We searched 12 crystals of four elements for one with a longitudinal speed of sound of 7.2 km/s, to within 0.1 km/s. Candidates were calculated one after the other with SevenNet-0 in SevenNet. Earlier calculations give the mean nearest-neighbour distance of every candidate. These values are collected in the table below.

```
candidate   structure  mean nearest-neighbour distance (Å)
Al4GaB3As8         Cm                                2.249
Y4BrCl3O4        I4mm                                2.528
MgSiSnO5         Amm2                                1.885
TaNbCN           Pmm2                                2.257
Mg4SiGeO8        P3m1                                1.823
Ni2PtRh2Ru       C2/m                                2.616
BaGe2PbO6      P4/mmm                                2.120
Nb8Ni2SiSn       P422                                2.592
ThNaCuS3         Cmcm                                2.519
Li8TiGeO8        Amm2                                1.884
TaCo3Ru3Mo      P-4m2                                2.642
Zn2SiSnO6      P2_1/c                                1.888
```

The choice is guided by earlier results for crystals of four elements: those with a larger mean nearest-neighbour distance mostly have a lower longitudinal speed of sound. Starting with TaNbCN, we obtain a longitudinal speed of sound of 6.4 km/s. This is below the target, so we turned to BaGe2PbO6, whose mean nearest-neighbour distance of 2.120 Å is smaller. Its result is 5.8 km/s. The rule of thumb fails for BaGe2PbO6, whose result lies further from the target. The mean nearest-neighbour distance alone does not determine the outcome, so we proceed with further candidates. Since the result is too low, we moved to a smaller mean nearest-neighbour distance and calculated Mg4SiGeO8 (1.823 Å), obtaining 7.2 km/s. This crystal satisfies the target of 7.2 km/s, which ends the search.